The question addressed here is the strain along [010] under uniaxial stress needed for the uniaxial stress of Ga4Sb3As (Amm2) to reach 0.253 GPa within 0.050 GPa. It is answered by SevenNet-0+D3(BJ) calculations run in SevenNet. Calculations are available only at -1, -0.5, +0.5 and +1 %.

The search starts at -0.5 %, where the result is -0.233 GPa. It is known that more stretching needs more tensile stress. Given a result that is too low, the search continued with +1 %, which gave 0.443 GPa.

From a linear estimate through the last two points, the target lies at about +0.58 %. The next run therefore uses +0.5 % and gives 0.218 GPa. This lies within the tolerance, and the search ends after three runs.